To find the pressure at which TiCoCu2 (P4mm) attains a mean nearest-neighbour distance of 2.437 Å, within 0.001 Å, we performed a series of PET-OMAD-S calculations with UPET. Since runs are possible only at 0, 1.5, 3, 4.5 and 6 GPa, the answer is restricted to these values.

We began at 6 GPa, where the calculation yields 2.425 Å.

It is known that pressure usually brings the atoms closer together. As the current result was too low, this pointed to 4.5 GPa as the next setting, and the run there gave 2.431 Å.

A straight line through the last two results reaches the target at about 3.0 GPa. The nearest available setting is 3 GPa, which gives 2.437 Å.

This value lies within the tolerance, so the search was complete after three runs.

The following table reports each of these runs in turn, following the order in which they were performed.

```
pressure (GPa),mean nearest-neighbour distance (Å)
6,2.425
4.5,2.431
3,2.437
```